This search looks among 8 crystals of space group C2/m that contain nitrogen for one with an electronic permittivity of 9.371, within 0.100. Candidates are calculated one by one with PBEsol in the unnamed plane-wave code.

For each candidate, earlier calculations provide the minimum direct gap. These values are given in the table.

```
candidate   minimum direct gap (eV)
InAlN2                         1.71
Sc3In2N5                       1.47
Sc2AlIn2N5                     1.60
Sc4AlGaN6                      1.47
Y2ScInN4                       1.38
ScInN2                         1.44
Al3InN4                        3.04
GaAlN2                         2.16
```

We choose candidates using a trend in earlier results for crystals of space group C2/m that contain nitrogen. In these, the electronic permittivity is mostly lower when the minimum direct gap is larger.

For Sc2AlIn2N5, the first candidate, the calculated electronic permittivity is 8.726. The value falls short of the target. Y2ScInN4, whose minimum direct gap is smaller at 1.38 eV, is calculated next. It gives 9.499. The last two results, on a straight line, put the target near 1.42 eV in minimum direct gap. The nearest remaining candidate, ScInN2 (1.44 eV), gives 9.572. This goes against the rule of thumb. ScInN2 moved the result away from the target, so other factors besides the minimum direct gap matter. The search continues. Since the value is too high, we move to a larger minimum direct gap. The candidate is Sc3In2N5 (1.47 eV), which gives 9.321. This is the crystal we were looking for. No more candidates are needed.